**Searching crystals that contain cadmium for a wanted formation energy**

Take 12 crystals that contain cadmium. We look for a formation energy of -3.250 eV/atom, with a tolerance of 0.100 eV/atom. We calculate one crystal after another with SevenNet-l3i5 in SevenNet 0.13.0.

From earlier calculations, we already know the volume per atom of each candidate. Here they are.

| candidate | volume per atom (Å³) |
|---|---|
| SrHf2CdO6 (Fm-3m) | 14.005 |
| Zn5CdO6 (P3m1) | 13.116 |
| Mg3CdF8 (Amm2) | 12.495 |
| Cd3CuSn2O8 (Pm) | 12.952 |
| Cd3Te2Se (Cm) | 34.294 |
| CdHg4Te5 (I-4m2) | 36.849 |
| Cs2CdClF3 (Immm) | 26.371 |
| Sr2Cd5Co5 (P-6m2) | 20.392 |
| CdHgTeSe (P3m1) | 33.632 |
| MgCd2Hg3O6 (Cm) | 16.900 |
| MgZn3Cd2O6 (R3) | 13.820 |
| BeCd2Se2S (I-4m2) | 24.203 |

For crystals that contain cadmium, a larger volume per atom mostly goes with a higher formation energy. That is what earlier results show. So it guides which candidate we pick.

1. The first candidate is Cd3Te2Se. Its formation energy comes out at -0.509 eV/atom.
2. Too high. We move to Cd3CuSn2O8, whose volume per atom is smaller at 12.952 Å³. That gives -1.188 eV/atom.
3. Above target. We go to Mg3CdF8, with its smaller volume per atom of 12.495 Å³, and get -3.212 eV/atom.

This is close enough to -3.250 eV/atom. So this crystal is the one we wanted.